The aim is to find the biaxial strain in the (0001) plane at which SiPbN2 (P3m1) has an in-plane stress of -1.83 GPa, to within 0.40 GPa. Runs are made with r2SCAN+rVV10 in the unnamed code. Only the following settings can be run: -1, -0.5, +0.5 and +1 %.

Starting at +0.5 %, the value comes out as 1.78 GPa. The value so far is too high. Since more stretching needs more tensile stress, the next setting should lie on the side that corrects this, so the next run uses -1 %. It gives -3.86 GPa. Drawing a straight line through the last two points puts the target near -0.46 %. We run at -0.5 %, the closest setting, and get -1.88 GPa. Since this lies within the tolerance, the setting is accepted and the search ends.